La2O3 (P-3m1): which biaxial strain in the (0001) plane gives a strain normal to the plane of 3.9 %, to within 0.4 %? Calculations with PET-OMat-S+D3(BJ) in UPET 0.3.1 should answer this. Possible settings for the runs: -3, -1.5, +1.5 and +3 % only.

The first calculation, at -1.5 %, comes out at 2.0 %.

The result is too low, and a crystal that is stretched in a plane usually gets thinner across it. Moved to -3 % accordingly, which gives 4.0 %.

This is close enough to 3.9 %, so the search ends here, after two runs.